## Protocol: setting the lattice parameter c of Pd4SiGe3 (Pm) through the pressure

For Pd4SiGe3 (Pm), the pressure is to be found at which the lattice parameter c comes to 6.119 Å ± 0.007 Å. Each setting is calculated with LDA in SIESTA. Within this protocol, a run can be made at each of 0, 5, 10 and 20 GPa, and at no setting outside this list.

Starting at 10 GPa, the result is 6.084 Å. Because pressure usually shortens the lattice parameters, a result that is too low tells us which side to search next. The protocol takes 5 GPa and obtains 6.123 Å.

This value satisfies the tolerance, so the protocol stops at this point. For reference, interpolating between the runs gives about 5.51 GPa as the setting for exactly 6.119 Å.